Screening crystals of space group R3 for a crystal with a given minimum direct gap

To find a crystal among 14 crystals of space group R3 whose minimum direct gap is 0.76 eV, within 0.10 eV, we run PBEsol calculations in GPAW for one candidate at a time.

The table below lists the volume per atom of each candidate, taken from earlier calculations.

| candidate | volume per atom (Å³) |
|---|---|
| MgZnGe2O6 | 9.89 |
| LaLuYScO6 | 15.58 |
| CsKSnH6O6 | 11.34 |
| Sc3AlO6 | 10.73 |
| Mg6TeSeS4 | 24.63 |
| CsKGeH6O6 | 10.78 |
| Na2VBiO6 | 11.76 |
| TiZnSb2S6 | 21.07 |
| Mg2Ge2N3Cl3 | 15.13 |
| CsKPbH6O6 | 11.74 |
| TiCdSb2S6 | 22.13 |
| SiGe | 21.41 |
| Mg2SiGeO6 | 9.37 |
| NaLiBi2O6 | 12.60 |

In earlier results for crystals of space group R3, the volume per atom and the minimum direct gap mostly move in opposite directions, those with a larger volume per atom having a smaller minimum direct gap. We follow this trend in choosing.

The first candidate is SiGe, and its minimum direct gap comes out as 0.34 eV.

Since the result is too low, we move to TiZnSb2S6, whose volume per atom of 21.07 Å³ is smaller. Its result is 0.80 eV.

This crystal is the one we were looking for, found after two runs.